At what biaxial strain in the (0001) plane does GaInAs2 (R3m) reach a density of 5.000 g/cm³, to within 0.009 g/cm³? Calculations with PET-OMat-S in UPET 0.3.1 answer this. Only the settings 0, +0.8, +1.6 and +2.4 % are available for runs.

The first run, at 0 %, gives 5.183 g/cm³.

The current value is too high. It is known that stretching a crystal usually lowers its density, so +0.8 % is the sensible next step. The run at +0.8 % gives 5.122 g/cm³.

A linear estimate from the last two runs gives about +2.40 %. The nearest setting we can use is +2.4 %, and it yields 5.001 g/cm³.

This meets the target of 5.000 g/cm³ within the tolerance, so no further runs are needed.